Screening of crystals that contain tantalum for a target formation energy

It is to be found which of 10 crystals that contain tantalum reaches a formation energy of -1.06 eV/atom to within 0.03 eV/atom. For this, r2SCAN calculations in VASP 6.6.1 are run on one candidate at a time. Below, the candidates are listed together with their mean nearest-neighbour distance, known from earlier calculations.

```
candidate           mean nearest-neighbour distance (Å)
TaNb2CN2 (P-6m2)                                  2.223
TaVSiC (R3m)                                      2.220
Hf7TaSi8 (Pmmm)                                   2.677
Ta3WN4 (P-6m2)                                    2.215
TaP4 (P4/mmm)                                     2.292
ZrTi2TaSi8 (Pmm2)                                 2.517
NaLiTaNbSe6 (Amm2)                                2.465
ZrHfTa2O8 (Pm)                                    2.068
TaSi (I-4m2)                                      2.527
TaAgN2 (R-3m)                                     2.098
```

Among crystals that contain tantalum, a larger mean nearest-neighbour distance has mostly been found together with a higher formation energy in earlier results. The choice of the next candidate is guided by this.

A first calculation was made for TaSi, giving 0.17 eV/atom. That is too high, so the next candidate should have a smaller mean nearest-neighbour distance: TaNb2CN2, with a mean nearest-neighbour distance of 2.223 Å. It gives -1.03 eV/atom. This crystal is therefore taken to be the one sought, and the search is concluded after two runs.